We want the pressure that brings the volume per atom of LaTi2BiO6 (P4/mmm) to 11.428 Å³, allowing 0.030 Å³ either way. Calculations with PBEsol in VASP 6.6.1 settle this. We can only run the calculation at 0, 4, 8 and 12 GPa.

Our first run is at 4 GPa and gives 11.861 Å³. The value so far is too high. Since pressure lowers the volume per atom, the next setting to try is 8 GPa, which gave 11.644 Å³. From a straight line through the two latest points, the target should lie near 12.0 GPa. At 12 GPa, the nearest available setting, we get 11.445 Å³. This meets the target of 11.428 Å³ within the tolerance, so no further runs are needed.